The question was which of 12 crystals that contain boron has an elastic constant C12 of 164 GPa, within 5 GPa. The elastic constant C12 was calculated with rVV10 in the unnamed plane-wave code, for one candidate at a time. Earlier calculations have already provided the mean nearest-neighbour distance of every candidate. These values are listed here:

```
candidate          mean nearest-neighbour distance (Å)
B6AsN5 (R32)                                    1.5177
BN (P-6m2)                                      1.4528
InBPN (P-6m2)                                   1.9884
B3AsN2 (P6_3/mmc)                               1.6771
BP (P6_3/mmc)                                   1.8582
B2PN (P-6m2)                                    1.6920
B6PN5 (R32)                                     1.5043
GaBP2 (P-6m2)                                   2.0990
BP (R3m)                                        1.8583
BN (R3m)                                        1.4528
BN (P6_3/mmc)                                   1.4525
AlBP2 (P-4m2)                                   2.1360
```

Earlier results for crystals that contain boron show that those with a larger mean nearest-neighbour distance mostly have a lower elastic constant C12, and this was used to guide the choice of candidates.

1. A value of 256 GPa was obtained for B3AsN2, the first candidate.
2. To bring the result down, GaBP2 was taken next, as its mean nearest-neighbour distance of 2.0990 Å is larger. It gave 114 GPa.
3. The last two results, joined by a straight line, reach the target at a mean nearest-neighbour distance of about 1.9504 Å. The candidate nearest to this, InBPN (1.9884 Å), gave 161 GPa.

The tolerance is met, so this is the crystal that was being looked for.